The task is to find which of 12 crystals that contain zinc has a band gap of 1.028 eV, within 0.040 eV. The band gap is calculated for one candidate at a time with LAK in VASP.

The table below lists the mean nearest-neighbour distance of the candidates, taken from previous calculations.

| candidate | mean nearest-neighbour distance (Å) |
|---|---|
| MgZnTeSe (Pmm2) | 2.598 |
| Sc2ZnSnN4 (Pm) | 2.074 |
| K2ZnH4 (I4/mmm) | 2.124 |
| BaZnAsF (P4/nmm) | 2.632 |
| Zn3HgSe2S2 (P3m1) | 2.428 |
| MgZnTe2 (R3m) | 2.731 |
| NaZnAs (P4/nmm) | 2.748 |
| ZnCdSe2 (R3m) | 2.545 |
| MgZnSe2 (R-3m) | 2.716 |
| ZnCd3Se2S2 (P3m1) | 2.558 |
| MgZnSe2 (R3m) | 2.513 |
| ZnTe (P6_422) | 2.746 |

In earlier work on crystals that contain zinc, crystals with a larger mean nearest-neighbour distance have mostly shown a smaller band gap. The next candidate is chosen with this in mind.

1. Starting with ZnTe, the result was 0.960 eV.
2. The value lies below the target. The next calculation was for MgZnSe2 (R-3m), which has a smaller mean nearest-neighbour distance (2.716 Å), and the result was 1.037 eV.

This identifies the crystal in question, and no further candidates were examined.